**Adjustment of the biaxial strain in the (0001) plane for a chosen strain normal to the plane of Cd2SnPb2Te5 (R3m)**

At what biaxial strain in the (0001) plane does the strain normal to the plane of Cd2SnPb2Te5 (R3m) come to 0.698 %, within 0.100 %? Calculations with r2SCAN in VASP provide the answer. Only a fixed set of settings could be run, namely -1.5, -0.75, +0.75 and +1.5 %.

At +1.5 %, the first calculation yielded -1.465 %.

The last result was too low, and because a crystal that is stretched in a plane usually gets thinner across it, the following run used -0.75 %. It returned 0.731 %. This is within the tolerance, so the search ended there after two runs.